Among 13 crystals of three elements, we looked for a crystal with a density of 3.24 g/cm³, within 0.30 g/cm³. Each candidate was calculated separately with PET-OMat-S in UPET.

For all candidates, the mean atomic mass was available in advance, as listed in the following table.

```
candidate             mean atomic mass (u)
TaCrN2 (P3m1)                        65.24
AlAsO4 (P-42_1m)                     27.65
Sc2SeS (R-3m)                        50.24
ScB2N3 (C2/m)                        18.10
MnClF (half-Heusler)                 36.46
CdHg5Se6 (C2)                       132.43
NiPdS2 (Pmm2)                        57.31
TiSiO4 (P2_1/c)                      23.32
YCo2Ge2 (I4/mmm)                     70.41
Ti2RuRe (Heusler)                    95.75
Co3IrMo4 (Pmm2)                      94.10
MnCoSi (Pnma)                        47.32
NaCuS (P4/nmm)                       39.53
```

Earlier results for crystals of three elements showed that those with a higher mean atomic mass mostly had a higher density, and this guided the choice of candidates. The first candidate was AlAsO4, whose density came out at 4.89 g/cm³. Since the value was too high, the next candidate had a lower mean atomic mass. This was ScB2N3, with a mean atomic mass of 18.10 u, and it gave 3.30 g/cm³. This was the crystal we had been looking for, and the search ended there.